### Finding the right biaxial strain in the (001) plane for a target band gap of WMoO6 (P2_1/m)

At what biaxial strain in the (001) plane is the band gap of WMoO6 (P2_1/m) equal to 1.161 eV, within 0.030 eV? We settle this with WC calculations in SIESTA. The crystal structures had been relaxed beforehand, using rev-vdW-DF2. In this set of calculations, runs are possible at 0, +1, +2 and +3 % and nowhere in between.

Our first calculation is at 0 %, and it gives 0.931 eV. We started at the edge of the range and landed too low. From here the search can only go one way, so we try +1 %. This gives 1.150 eV. This is within the tolerance, and no further runs are needed.